We seek, among 12 films that contain indium, a crystal whose ionisation energy equals 3.72 eV to within 0.08 eV. Each candidate is computed in turn with LDA in SIESTA. Crystal structures were relaxed beforehand with PBE. As a starting point, the table below gives the band gap of each candidate from earlier calculations.

\begin{tabular}{lrrr}
\hline
candidate & crystal structure & film & band gap (eV) \\
\hline
Ga2InSbAs2(11-20) & P3m1 & 4.3 Å & 1.33 \\
ScInN2(001) & – & 9 Å, In at the surface & 0.35 \\
InAlN2(11-20) & P3m1 & 10.0 Å & 1.04 \\
MgGaInO4(11-20) & R3m & 5.1 Å & 1.38 \\
Sc2AlInN4(010) & C2/m & 6.4 Å & 0.47 \\
InSb(11-20) & wurtzite & 7.0 Å & 0.74 \\
Al2InSb3(11-20) & P3m1 & 6.7 Å & 0.19 \\
In5Sb2As3(100) & Imm2 & 6.8 Å & 0.46 \\
Sc2InN3(001) & Immm & 14.5 Å & 0.31 \\
ScInO3(11-20) & R3c & 10.9 Å & 1.88 \\
InAs(11-20) & wurtzite & 6.5 Å & 1.05 \\
AlIn2Sb3(100) & I-4m2 & 4.6 Å & 1.09 \\
\hline
\end{tabular}

Earlier results for films that contain indium indicate that those with a larger band gap mostly have a higher ionisation energy, which is used to guide the search. The first candidate, AlIn2Sb3(100), gives an ionisation energy of 4.96 eV. A smaller band gap is needed, and Sc2InN3(001) (0.31 eV) is calculated next, returning 3.71 eV. Matching the target of 3.72 eV, this crystal is the one sought, found after two runs.